Using PBEsol in VASP, we calculate the effective electron mass of 9 crystals that contain cadmium one at a time until one reaches 0.24 mₑ, within 0.01 mₑ. Earlier calculations provide the band gap for each of the candidates, which we collect in the table below.

| candidate | structure | band gap (eV) |
|---|---|---|
| Mg3CdO4 | P3m1 | 1.172 |
| Mg2Zn3CdTe2Se4 | Cm | 0.732 |
| CdAgHCO3 | P-6m2 | 1.564 |
| Cd2TeS | P-4m2 | 0.431 |
| ZnCdSi4O10 | Amm2 | 2.733 |
| Al3InCd2O8 | Cm | 1.202 |
| Cd2Bi2S4IBr | Cm | 1.673 |
| Cd4SiGeO8 | P3m1 | 1.024 |
| Zn2CdHgSe2S2 | Pm | 0.350 |

For crystals that contain cadmium, earlier results indicate that the band gap and the effective electron mass mostly rise together, with a larger band gap going with a larger effective electron mass. We let this guide the search. ZnCdSi4O10 is calculated first, and its effective electron mass is 0.40 mₑ. That is too high, so the next candidate should have a smaller band gap: Cd2Bi2S4IBr, with 1.673 eV, which gives 0.30 mₑ. Drawing a straight line through the last two results, we expect the target near a band gap of 1.037 eV. The closest remaining candidate is Cd4SiGeO8 (1.024 eV), which yields 0.25 mₑ. This crystal satisfies the target of 0.24 mₑ, which ends the search.